# Determination of the shear strain between [010] and [100] that yields a prescribed mean nearest-neighbour distance in Fe2CoPt (Cmcm)

For Fe2CoPt (Cmcm), the shear strain between [010] and [100] giving a mean nearest-neighbour distance of 2.426 Å within 0.001 Å is searched for, using PBEsol as implemented in VASP. The settings considered here are restricted to 0, +1.5, +3 and +4.5 %.

A first calculation at 0 % gives 2.430 Å. Since the result at the outermost setting already exceeded the target, only settings on one side were left. The calculation was then repeated with +3 %, which gave 2.420 Å. From a straight line through the two most recent results, the target is expected at about +1.2 %. The run is made at +1.5 %, the nearest available setting, and gives 2.425 Å. The result is therefore sufficiently close to the target of 2.426 Å, and no further runs were needed.